This part searches for a value of the thickness of a film with (110) faces that brings the minimum direct gap of SiO2 (I-42d) to 4.20 eV. Results within 0.01 eV count as a match. The method is r2SCAN, and the program is VASP. The structures used here come from an earlier relaxation with PBE. Runs are possible only at the following settings: 7.1, 8.9, 10.7 and 12.5 Å.

The search begins at 7.1 Å. Here the result is 4.16 eV. The first result, taken at the outermost setting, was under the target. The search can only move one way from there, so 10.7 Å followed, giving 4.25 eV. The target lies between the results at 7.1 Å and 10.7 Å. So the next run is at 8.9 Å, between them. It gives 4.20 eV. The result matches 4.20 eV within the tolerance. So the search stops after three runs.

The runs described so far are listed below. The first run is at the top.

```
thickness (Å),minimum direct gap (eV)
7.1,4.16
10.7,4.25
8.9,4.20
```